Calculations in VASP with HSE06 are used here. They should find the thickness of a film with (110) faces at which LiCdAs (half-Heusler) reaches a minimum direct gap of 1.670 eV, within 0.030 eV. The geometry was not relaxed here. That step used PBE beforehand. For this search, the available settings are 4.5, 6.7, 8.9 and 11.2 Å. Values in between cannot be calculated.

We start at 8.9 Å. The result is 1.185 eV.

This falls short of the target. A single point cannot show the way. At 6.7 Å, the second run gives 1.192 eV.

The change helped, but the target is not reached yet. Next is 4.5 Å, further along. It gives 1.667 eV.

It meets the tolerance. In total the search took three runs.